Finding the biaxial strain in the (0001) plane that gives Li2NbBiO6 (R-3) the wanted static permittivity

To find out at which biaxial strain in the (0001) plane the static permittivity of Li2NbBiO6 (R-3) equals 55.0 within 1.0, a series of PBE runs was made in VASP. We only have calculations at 0, +0.75, +1.5 and +2.25 %, so those are the settings to choose from.

At 0 %, the first result is 45.2. At the end of the range, the first run gave a value that is too low. That leaves settings on one side only. Next is +1.5 %, which gives 55.3. That result is within the tolerance, which ends the search.